Matching a target formation energy within crystals that contain tantalum

Using r2SCAN in VASP, I calculate the formation energy of one candidate at a time, looking among 14 crystals that contain tantalum for a value of −0.8690 eV/atom within 0.0500 eV/atom. The table below lists the volume per atom of every candidate, taken from earlier calculations.

| candidate | volume per atom (Å³) |
|---|---|
| HfTa2NbC4 (Pmm2) | 11.5 |
| HfTi2TaSi4 (Pmm2) | 15.8 |
| TiTaV2Si4 (Pmm2) | 14.2 |
| TaW3Si7Ge (Cm) | 13.9 |
| Sr2TaBiO6 (R-3) | 14.9 |
| TiTaNbAl9 (Fmm2) | 15.7 |
| HfTaVC2 (R3m) | 12.5 |
| Ta2Mo5 (I4/mmm) | 16.3 |
| ZrTaN (P4/nmm) | 14.8 |
| TaV2N3 (Cm) | 9.4 |
| Zr2TaAlW4 (P4/mmm) | 17.4 |
| Ta3Nb2VN6 (P3) | 11.1 |
| TaCu3SeS3 (R3m) | 21.2 |
| TaRu (R-3m) | 16.2 |

Within crystals that contain tantalum, earlier results link a larger volume per atom to a higher formation energy in most cases. I let this steer the search. First, TaW3Si7Ge: −0.2701 eV/atom. Too high. I pick HfTa2NbC4, with a smaller volume per atom of 11.5 Å³, and get −0.8523 eV/atom. This crystal meets the target, which ends the search after two runs.